## Searching crystals of space group R32 for a given shear modulus

Calculations with HSE06 in the unnamed code are run on 9 crystals of space group R32 in turn. The aim is a shear modulus of 269.6 GPa. The tolerance is 7.0 GPa.

For each candidate, the formation energy is already known from earlier calculations. The table shows these values.

| candidate | formation energy (eV/atom) |
|---|---|
| VW2N3 | -0.5282 |
| Al2Ru3Mo3 | -0.2489 |
| TaNb2N3 | -1.2952 |
| Ta2VN3 | -1.2867 |
| VMo2N3 | -0.6325 |
| TaMo2N3 | -0.6013 |
| TaV2N3 | -1.2892 |
| Al2W3Mo3 | -0.1527 |
| Pd3Se2 | -0.4048 |

Earlier results cover crystals of space group R32. They show that a higher formation energy mostly comes with a lower shear modulus. The workflow uses this to pick candidates.

The search starts with VW2N3. The result is 234.8 GPa.

The target is higher than this result. The next choice is TaMo2N3, whose formation energy is lower, at -0.6013 eV/atom. It gives 210.2 GPa.

The result for TaMo2N3 does not follow the rule of thumb. It lies further from the target. Other factors besides the formation energy matter. Since the value is too low, the next crystal needs a lower formation energy. VMo2N3 has a formation energy of -0.6325 eV/atom. Its calculated value is 232.9 GPa.

This result is too low. The next candidate therefore has a lower formation energy. It is TaV2N3, with a formation energy of -1.2892 eV/atom. Its result is 272.1 GPa.

This crystal meets the tolerance. The search among candidates is complete.